The aim is to find the pressure at which SnGeSiC (Pmm2) has a lattice parameter b of 3.98 Å, to within 0.01 Å. Each trial setting is calculated with PBEsol using VASP. Runs are available at 0, 5, 10 and 15 GPa and at no other settings.

Starting at 0 GPa, we get a result of 4.04 Å. The value obtained so far is too high. Since pressure usually shortens the lattice parameters, the next run uses 10 GPa, which gives 3.98 Å. The result is close enough to the target of 3.98 Å, and no further runs are needed.